## Locating a prescribed volume per atom within a set of crystals that contain germanium

Out of 16 crystals that contain germanium, one is sought whose volume per atom equals 19.764 Å³ within 0.700 Å³. The volume per atom is computed candidate by candidate with PET-MAD-S 1.6+D3(BJ) in UPET.

The table below lists the candidates together with their mean atomic mass, which is already known.

| candidate | mean atomic mass (u) |
|---|---|
| Cd2Cu3AgGe2Te8 (C2) | 106 |
| GeSnSeS3 (P3m1) | 61 |
| HfSi4GeN8 (Pm) | 34 |
| BaAlGeH (P3m1) | 59 |
| SiGeSn2 (R3m) | 85 |
| Ge2SiN4 (P2_1/m) | 33 |
| GeO2 (C222_1) | 35 |
| Ge4SeS7 (P3m1) | 49 |
| Zr2Zn4SiGeN8 (P1) | 41 |
| CdGeI4 (Pm) | 115 |
| Mg3ZnSi2Ge2N8 (P1) | 28 |
| SiGe2Sn (P3m1) | 73 |
| GeTeO4 (Cmmm) | 44 |
| Cs2GeF6 (Fm-3m) | 50 |
| Si4GeC5 (P3m1) | 25 |
| Si4GeSnN8 (Pm) | 30 |

In crystals that contain germanium, the volume per atom has mostly increased with the mean atomic mass in earlier results. The search relies on this tendency when choosing candidates.

1. The search starts with SiGe2Sn, which gives 24.847 Å³.
2. Since the result is too high, a candidate with a lower mean atomic mass is chosen. BaAlGeH has a mean atomic mass of 59 u and gives 21.138 Å³.
3. A linear estimate based on the two most recent results suggests a mean atomic mass of about 54 u. The nearest remaining crystal is Cs2GeF6, whose mean atomic mass is 50 u. It gives 19.657 Å³.

This crystal meets the target of 19.764 Å³ within the tolerance. Three runs were needed in total.